Tuning of the lattice parameter a of In2Ge2O7 (C2/m) by share of Ge replaced by Si

For In2Ge2O7 (C2/m), the share of Ge replaced by Si giving a lattice parameter a of 6.6684 Å within 0.0003 Å is located with r2SCAN calculations in the unnamed code. The settings available for runs are limited to 0, 10, 16.67 and 25 %.

Starting at 0 %, the result is 6.6995 Å. A result above the target was obtained at the very first setting, which lay at one end of the range. Only one direction was therefore left open, and 10 % was run next, giving 6.6717 Å. The last step went the right way but not far enough, so 16.67 % is tried next. It gives 6.6683 Å. Since the target is reached within the tolerance, the search is complete. From interpolation between the runs, about 16.47 % would give exactly 6.6684 Å.